The task is to find the share of P replaced by As at which the mean nearest-neighbour distance of InP (zinc blende) reaches 2.548 Å, within 0.005 Å. PBEsol calculations in VASP 6.6.1 provide the answer. The setup permits calculations at 0, 25, 50, 75 and 100 % and at no other settings.

The first run, at 100 %, gives 2.638 Å. The search opens at the extreme end of the range, and the result there is too high. That leaves settings on one side only. We run 75 % next and obtain 2.593 Å.

A straight line through the last two runs reaches the target at about 50 %. The nearest available setting is 50 %, which gives 2.577 Å. From the last two runs, a linear estimate gives about 5 %. The closest setting is 0 %, and it gives 2.546 Å. The result lies within the tolerance, which ends the search after four runs.